# Tuning the lattice parameter c of GaInN2 (P3m1) by share of Ga replaced by Al

Target: a lattice parameter c of 5.5284 Å for GaInN2 (P3m1), within 0.0040 Å. Calculations with PBE in VASP search over share of Ga replaced by Al. The search is limited to runs at 0, 33.3, 66.7 and 100 %.

Starting at 66.7 % gives 5.5189 Å.

This is below the target. To find the direction, a second run follows at 0 %, giving 5.5618 Å.

The target lies between the results at 0 % and 66.7 %, so 33.3 % is next. It gives 5.5395 Å.

No setting meets the target of 5.5284 Å. It lies between the results of the neighbouring settings 33.3 % and 66.7 %, but neither is within tolerance. The closest is 66.7 %, at 5.5189 Å. A straight line between the two results reaches the target at about 51 %.